The question for this entry: at which share of As replaced by Sb does the Young's modulus of Be2SiSnAs4 (I-4) reach 119.7 GPa, within 2.0 GPa? We answer it with PBEsol calculations in VASP. Calculations can be done at 0, 25, 50, 75 and 100 %, and at no other setting.

Starting point: 100 %, which gives 86.3 GPa.

With the first run at an end of the range and its value too low, there is just one side left to search. Next in line is 50 %, giving 101.4 GPa.

Since the last step fell short, the next setting is 25 %, beyond it. It yields 109.4 GPa.

The last step went the right way but not far enough, so we go further, to 0 %. It gives 119.6 GPa.

That meets the target of 119.7 GPa within the tolerance, so no further runs are needed.